### The biaxial strain in its plane at which WS2 (single layer) reaches a chosen mean nearest-neighbour distance

For WS2 (single layer), the aim was to find the biaxial strain in its plane at which the mean nearest-neighbour distance reaches 2.4191 Å, to within 0.0008 Å. The calculations were made with PBE in CP2K. Runs are possible only at the following settings: -2, -1, 0, +1 and +2 %.

The first run, at 0 %, gave 2.4243 Å. With the result too high, I relied on the fact that stretching a crystal usually moves its atoms apart. That points towards -1 %, which gave 2.4190 Å. With this result the target is met within the tolerance, after two runs. An interpolation between the runs puts the setting for exactly 2.4191 Å at about -0.98 %.